The question is this. At what biaxial strain in the (100) plane does the band gap of GaAlN2 (Pmn2_1) reach 2.23 eV, within 0.04 eV? We answer it with PBEsol calculations in CP2K 2026.2. Calculations can be run at -3, 0, +1.5 and +3 %, and at no other setting.

We start at +1.5 %. The result is 2.53 eV. That is too high. A second point is needed to see the trend. At -3 % the value is 3.08 eV. Fit a straight line to the last two points. It meets the target at about +4.0 %. So the next run is at +3 %, the nearest setting, and gives 2.24 eV. That is close enough to 2.23 eV. The search stops after three runs.